Here the question is which of 13 crystals that contain copper gives an elastic constant C33 of 249.42 GPa. A deviation of 7.00 GPa is allowed. The elastic constant C33 is calculated candidate by candidate, using PET-OMat-S in UPET 0.3.1. For each candidate, the formation energy has already been calculated. The values are collected below.

| candidate | structure | formation energy (eV/atom) |
|---|---|---|
| AlGaCu | R-3m | -0.14 |
| TaAl10Cu | R-3 | -0.07 |
| CdCuS2 | P3m1 | -0.32 |
| AlCoCu2 | P3m1 | -0.03 |
| Li2Cu2MoS4 | I-42m | -0.55 |
| Co3Cu2Pt2 | I4/mmm | -0.06 |
| Hf2CoCuGe2 | R3m | -0.52 |
| CsVCuN2 | P-4m2 | -0.23 |
| Ni2Cu2Ir | R-3m | 0.04 |
| CoNiCuMo | I-4m2 | 0.12 |
| AlCoCu2 | R3m | -0.02 |
| CaCu2S2 | I4/mmm | -0.85 |
| TiNi2Cu | R3m | 0.02 |

Among crystals that contain copper, a higher formation energy mostly goes with a higher elastic constant C33. Earlier results show this. We use it to pick the next candidate.

Start with AlGaCu. The calculation gives 130.61 GPa.

This lies below the target. A higher formation energy should help. CoNiCuMo is taken next, with a formation energy of 0.12 eV/atom. The result is 294.69 GPa.

Use a straight line through the two latest results. It suggests a formation energy of about 0.05 eV/atom. The nearest candidate left is Ni2Cu2Ir, at 0.04 eV/atom. It gives 317.83 GPa.

This step went the wrong way. Ni2Cu2Ir was chosen for its formation energy, but the result moved away. The formation energy alone does not decide. The search continues. Since the value was above the target, TaAl10Cu was tried next, with a lower formation energy of -0.07 eV/atom. The result was 176.69 GPa.

A straight line through the last two results puts the target at a formation energy of about -0.01 eV/atom. Among the crystals left, AlCoCu2 (R3m) comes nearest, at -0.02 eV/atom. It gives 251.93 GPa.

The value lies within the tolerance. The crystal we wanted has been found.